Calculations with PET-OMAD-S in UPET are used to find which of 15 crystals of space group P4/mmm has a linear thermal expansion coefficient at 300 K of 16.58 ×10⁻⁶/K. Candidates are taken one by one, and a deviation of up to 0.90 ×10⁻⁶/K is accepted.

Known values of the Debye temperature, from earlier calculations, are listed for each candidate below.

| candidate | elastic Debye temperature (K) |
|---|---|
| Li4SeS | 446.53 |
| CaPbF4 | 300.59 |
| TaCu2Ir | 302.37 |
| AlPt5P | 295.70 |
| K2PtCl4 | 171.40 |
| NbMo3 | 379.51 |
| ScInN2 | 609.42 |
| Na4SeS | 292.38 |
| Hf3TiN4 | 532.94 |
| Al3Cu | 418.35 |
| TaCo2Ir | 446.98 |
| K4SeS | 215.74 |
| TaPd | 325.15 |
| ScTiRu2 | 401.16 |
| TaW2Mo | 313.74 |

Previous results for crystals of space group P4/mmm suggest a link: a higher Debye temperature mostly comes with a smaller linear thermal expansion coefficient at 300 K. The choice of candidates follows this.

1. TaW2Mo is calculated first. The result is 5.20 ×10⁻⁶/K.
2. That is too low, so the next candidate has a lower Debye temperature: K4SeS, with 215.74 K. It gives 27.38 ×10⁻⁶/K.
3. A straight line through the last two results puts the target at a Debye temperature of about 263.46 K. Of the remaining candidates, Na4SeS comes nearest, with 292.38 K, and gives 28.30 ×10⁻⁶/K.
4. The value for Na4SeS moved the wrong way. The rule of thumb based on the Debye temperature is only a guide, and the search continues. Since the value is too high, CaPbF4 is chosen next for its higher Debye temperature, 300.59 K. It gives 23.89 ×10⁻⁶/K.
5. The value lies above the target, so the next candidate needs a higher Debye temperature. TaCu2Ir, with 302.37 K, gives 17.16 ×10⁻⁶/K.

This is the crystal the search was aiming for.